Finding the biaxial strain in the (10-10) plane that gives CdCO3 (R-3c) a chosen volume per atom

The aim here is a volume per atom of 11.92 Å³ for CdCO3 (R-3c), to within 0.02 Å³, by adjusting the biaxial strain in the (10-10) plane. Each trial is a calculation with PBE in VASP 6.6.1. It helps to keep in mind that the calculations cover just -3.6, -2.4, -1.2 and 0 %, and nothing beyond these settings.

The search opens at 0 %, with a result of 12.07 Å³. It is known that stretching a crystal usually gives it more volume. Because the result obtained so far is too high, the next run uses -1.2 %, and it yields 11.91 Å³. This result is within the tolerance, which brings the search to an end.